This section looks for the number of layers at which the minimum direct gap of SnS2 (CdI2 type) comes to 1.66 eV (to within 0.01 eV). The calculations use PBEsol+SOC in FLEUR MaX-R8.1. All structures had first been relaxed with PBE+D3(BJ), and the calculations were then done on them. Runs are possible at 1, 2, 3 and 4 layers and at no other settings.

At 3 layers, the starting point, the result is 1.64 eV. That is too low, and one run does not show which way to go, so a second run is made at 2 layers. It gives 1.66 eV. The value lies inside the tolerance, so the search finishes with two runs.